### Setting the effective electron mass of AuBr (I4_1/amd) by pressure

This search determines the pressure that brings the effective electron mass of AuBr (I4_1/amd) to 0.157 mₑ (tolerance 0.010 mₑ). Each run is a PBE+D3 calculation in PySCF. The structures had been relaxed with PBE before these calculations. Runs are available only at 0, 2, 4 and 6 GPa.

We begin at 0 GPa and obtain 0.796 mₑ.

A run at one limit of the range gave a value that is too high. The search can only move inward from there. Next comes 4 GPa, with a result of 0.152 mₑ. This meets the target of 0.157 mₑ within the allowed deviation. No further runs are needed.